For RbGeIBr2 (P4/mmm), the pressure is changed until the lattice parameter a comes to 5.29 Å, within 0.02 Å. Method: r2SCAN. Program: GPAW. Runs are available only at 0, 2, 4 and 8 GPa.

Starting at 0 GPa gives 5.50 Å. So far the value is too high. The search moves to 4 GPa because pressure usually shortens the lattice parameters. Result: 5.28 Å. Result: 4 GPa, with 5.28 Å. This meets the target. Interpolating between the runs gives about 3.82 GPa for exactly 5.29 Å.